The elastic constant C11 across crystals that contain tin and how to locate a target value

Which of these 15 crystals that contain tin has an elastic constant C11 of 98 GPa, within 5 GPa? We calculate the elastic constant C11 with PET-OMat-S+D3(BJ) in UPET 0.3.1, one candidate at a time. From earlier calculations we already know the mean nearest-neighbour distance of every candidate. These values are collected in the following table.

| candidate | structure | mean nearest-neighbour distance (Å) |
|---|---|---|
| SnI4 | P-43m | 2.704 |
| Cs2SnPbCl6 | P4/m | 2.966 |
| Sn4SeS7 | P3m1 | 2.597 |
| SnSeS | P-3m1 | 2.645 |
| SnPbAs2 | R3m | 2.672 |
| Cs2SnBr6 | Fm-3m | 2.917 |
| MgCdSn2P4 | I-4 | 2.522 |
| SiGeSn2 | R3m | 2.617 |
| Ge2Sn2SeS7 | P3m1 | 2.518 |
| ZrHfSnS6 | P3m1 | 2.558 |
| TiSnSe2S2 | P3m1 | 2.549 |
| Si6GeSn5 | P3m1 | 2.485 |
| HfSnS4 | P3m1 | 2.558 |
| Sn3Se5S | P31m | 2.673 |
| TiSn2Se5S | P3m1 | 2.640 |

Among crystals that contain tin, a larger mean nearest-neighbour distance has mostly gone with a lower elastic constant C11 in earlier results. This tells us where to look first. We start with TiSnSe2S2. Its elastic constant C11 is 111 GPa. That is too high, so we turn to a crystal with a larger mean nearest-neighbour distance: SiGeSn2, with 2.617 Å. It gives 100 GPa. The calculation for SiGeSn2 gives 100 GPa, which meets the target. In all, the search took two runs.